Our task is to find the biaxial strain in its plane that brings the mean nearest-neighbour distance of WTeSe (single layer) to 2.589 Å, within 0.002 Å. Each trial is a calculation with r2SCAN, run in the unnamed code. Runs can only be made at -2.4, -1.2, 0, +1.2 and +2.4 %.

The first run, at 0 %, gives 2.596 Å.
Here the result is too high. Since stretching a crystal usually moves its atoms apart, we can tell where to look rather than guess. The next run uses -1.2 %, and it yields 2.589 Å.
That value is near enough to the target, so we stop after two runs.